The task is to find which of 14 crystals of three elements has a bulk modulus of 177.03 GPa, within 4.00 GPa. The bulk modulus is calculated for one candidate at a time, with PET-OMat-S+D3(BJ) in UPET. Earlier calculations give the mean nearest-neighbour distance of each candidate. The table lists them.

<table>
<tr><th>candidate</th><th>structure</th><th>mean nearest-neighbour distance (Å)</th></tr>
<tr><td>In4SbP3</td><td>P-43m</td><td>2.604</td></tr>
<tr><td>Bi4Sb2Te9</td><td>C2/m</td><td>3.064</td></tr>
<tr><td>Al4AsP3</td><td>R3m</td><td>2.370</td></tr>
<tr><td>K4SeS</td><td>P4/mmm</td><td>3.216</td></tr>
<tr><td>MgGeN2</td><td>R-3m</td><td>2.078</td></tr>
<tr><td>ZrPtS4</td><td>C2/m</td><td>2.448</td></tr>
<tr><td>In3AsP2</td><td>Cm</td><td>2.566</td></tr>
<tr><td>Ge3Sn3N8</td><td>R3</td><td>1.900</td></tr>
<tr><td>Sc4Te3S3</td><td>Cm</td><td>2.668</td></tr>
<tr><td>Al3Ga5Te8</td><td>P3m1</td><td>2.578</td></tr>
<tr><td>Al3Ga5S8</td><td>P3m1</td><td>2.332</td></tr>
<tr><td>Cd2As3P</td><td>C2</td><td>2.441</td></tr>
<tr><td>Al8Se5S3</td><td>Pm</td><td>2.377</td></tr>
<tr><td>Sn2Se3S</td><td>P2_1/m</td><td>2.658</td></tr>
</table>

Earlier results cover crystals of three elements. In them, a lower bulk modulus usually accompanies a larger mean nearest-neighbour distance. That trend guides which candidate comes next.

The search starts with Al8Se5S3. The result is 29.72 GPa.

The result is too low. Next comes MgGeN2, with a smaller mean nearest-neighbour distance of 2.078 Å. Its value is 179.44 GPa.

This is the crystal sought. The search is complete.